## The biaxial strain in the (010) plane at which GaIn5As6 (Pm) attains a prescribed in-plane stress

This section seeks the biaxial strain in the (010) plane for which GaIn5As6 (Pm) attains an in-plane stress of -1.7 GPa, allowing a deviation of 0.2 GPa. The in-plane stress is calculated with PET-OMAD-S using UPET 0.3.1. Runs were possible at -1.5, -0.75, +0.75 and +1.5 % only, and the discussion below is confined to these settings.

The first calculation, at -0.75 %, gives -0.8 GPa. At -1.5 %, the calculation gives -1.6 GPa. This setting was selected because the preceding value was too high and because more stretching needs more tensile stress. This is sufficiently close to the target value of -1.7 GPa, and the search ends here.